## Computational screening of crystals that contain antimony by density

Among 14 crystals that contain antimony, we search for one with a density of 6.8 g/cm³ within 0.1 g/cm³. Candidates are computed one by one using PBE in VASP 6.6.1. Known values of mean atomic mass for all candidates are given in the following table.

```
candidate    structure  mean atomic mass (u)
Cu3Sb2          P6/mmm                    87
GaSb         rock salt                    96
PtSb4            Im-3m                   136
MoSb             P2_13                   109
NiSb       zinc blende                    90
Ge2Sb2Se          C2/m                    94
InSb3         P6_3/mmc                   120
In3Sb           I4/mmm                   117
MoSb       zinc blende                   109
Al3GaSb4         I-42m                    80
Ho2Sb2N          P-62m                   117
Ge2Sb           P4/mmm                    89
Sb3P        Cu3Au type                    99
Ge2Sb3Se        I4/mmm                    98
```

Among crystals that contain antimony, a higher mean atomic mass has mostly gone with a higher density in earlier results. The choice of candidates follows this trend.

1. The calculation for MoSb (zinc blende) comes first and returns 6.3 g/cm³.
2. A higher mean atomic mass is needed, and In3Sb (117 u) is calculated next, returning 6.9 g/cm³.

Matching the target of 6.8 g/cm³, this crystal is the one sought, found after two runs.